**Which of the crystals that contain zirconium reaches the wanted density**

Among 13 crystals that contain zirconium, the aim is to find a crystal with a density of 5.492 g/cm³, within 0.300 g/cm³. Each candidate is calculated in turn, using PET-OMat-S in UPET 0.3.1. The table below gives the mean atomic mass of each candidate, which is available before the search begins.

```
candidate      structure  mean atomic mass (u)
ZrMnCrOs           I-4m2                  97.1
ZrHfAl2Au2         P-62m                 119.6
Zr3RuW2Si3          Amm2                  91.9
Zr2CN                R3m                  52.1
ZrSnS4             I-4m2                  56.4
ZrHf2TiO8            R3m                  52.0
Zr2SiGeO8            R3m                  34.3
ZrCoP       half-Heusler                  60.4
ZrHf5N8              I-4                  78.3
ZrMoS5              I4mm                  49.6
Zr2Si3Ge            C2/m                  56.6
ZrNb2PdSi4            Pm                  62.0
Ba2ZrTiO6          Fm-3m                  51.0
```

Among crystals that contain zirconium, earlier results show that those with a higher mean atomic mass mostly have a higher density. This guides the choice of the next candidate. The first calculation, for ZrHf5N8, yields 8.332 g/cm³. This is too high, so the next candidate should have a lower mean atomic mass. The choice is ZrSnS4, whose mean atomic mass is 56.4 u, and it gives 3.528 g/cm³. Following a straight line through the previous two results, the target should lie at a mean atomic mass near 65.4 u. Of the crystals not yet calculated, ZrNb2PdSi4 (62.0 u) is closest, giving 6.374 g/cm³. From the last two points, a linear estimate suggests a mean atomic mass of roughly 60.3 u. The candidate nearest to this is ZrCoP, with 60.4 u, and its result is 6.527 g/cm³. The result for ZrCoP moved away from the target, against the rule of thumb, which shows that mean atomic mass is not all that matters. The search continues. With the last result too high, Zr2Si3Ge is chosen next for its lower mean atomic mass of 56.6 u. Its calculation gives 5.450 g/cm³. This crystal satisfies the target within the tolerance, which ends the search after five runs.